Biaxial strain in the (001) plane as a control on the volume per atom of In2AsP (P-4m2)

We ask at which biaxial strain in the (001) plane the volume per atom of In2AsP (P-4m2) reaches 27.30 Å³, within 0.03 Å³, and answer this with GFN1-xTB calculations in tblite. No settings other than -1, 0, +1 and +2 % were considered in the runs.

The first run, at -1 %, gives 27.10 Å³. The current value is too low, and the physics offers a clear guide here: stretching a crystal usually gives it more volume. Following this, the search turns to +1 %, where the value is 27.47 Å³. A straight line through the last two runs reaches the target at about +0.1 %. The nearest available setting is 0 %, which gives 27.29 Å³. The value falls within the tolerance, and the search stops here, having used three runs.